## Selection among crystals that contain phosphorus by Debye temperature

To find a crystal with a Debye temperature of 481.2 K (tolerance 20.0 K) among 10 crystals that contain phosphorus, we calculated candidates individually with PET-OMAD-S in UPET.

The table below lists the known mean atomic mass of each candidate.

| candidate | structure | mean atomic mass (u) |
|---|---|---|
| Al7InAs3P5 | Cm | 42.71 |
| B4SbP3 | P-43m | 32.24 |
| Zn6P3I2Br | P31m | 68.24 |
| In4BiP3 | I-42m | 95.15 |
| V2WP3 | P-62c | 63.11 |
| LiBeP | P4/nmm | 15.64 |
| B5As2PN2 | R3m | 26.29 |
| Ti3Mo3P4C2 | P-3m1 | 48.28 |
| Cs2AuPBr6 | P4/mmm | 97.32 |
| AlIn3Sb3P | P3m1 | 95.96 |

For crystals that contain phosphorus, earlier results indicate that the Debye temperature is mostly lower where the mean atomic mass is higher. This served as a guide in the search.

The first candidate, Zn6P3I2Br, gives a Debye temperature of 191.7 K. The result falls short of the target. Moving to a lower mean atomic mass, we calculated B4SbP3 (32.24 u) and obtained 716.1 K. Assuming a linear relation between the last two points, the target corresponds to a mean atomic mass of roughly 48.37 u. Among the candidates left, Ti3Mo3P4C2 is closest at 48.28 u, and it yields 618.9 K. Following the linear estimate of about 71.00 u for the mean atomic mass, the next candidate was V2WP3 (63.11 u), which yields 569.9 K. With the results in hand and the search rule applied, the wanted crystal is expected to have a mean atomic mass between 63.11 u and 68.24 u. Among the candidates not yet tried, none lies in that range, and the search therefore ends here. The closest value was found for V2WP3, namely 569.9 K.